**Crystals of space group R3m that contain phosphorus: selection by band gap**

Search among 9 crystals of space group R3m that contain phosphorus for a band gap of 0.99 eV (tolerance 0.06 eV). Each candidate run separately, PBE in VASP. From earlier calculations, formation energy is already available for each candidate:

| candidate | formation energy (eV/atom) |
|---|---|
| Ga3In2P5 | -0.3118 |
| Ga3InP4 | -0.3477 |
| Zr2Co2SbP | -0.8351 |
| SnPbAsP | 0.1639 |
| KScPBr | -1.2910 |
| Ga3In2Sb4P | -0.1085 |
| Al3In2P5 | -0.4422 |
| Al7As5P2 | -0.5216 |
| Al2Ga2As3P | -0.4290 |

Among crystals of space group R3m that contain phosphorus, those with a higher formation energy have mostly had a smaller band gap in earlier results, so the search uses formation energy as a guide.

1. Start with Ga3In2P5: 0.67 eV.
2. To bring the result up, Al7As5P2 is calculated next, with a lower formation energy of -0.5216 eV/atom. It gives 1.42 eV.
3. Linear estimate: formation energy about -0.4013 eV/atom. Closest remaining candidate Al2Ga2As3P (-0.4290 eV/atom): 0.98 eV.

This is the crystal sought. Search closed.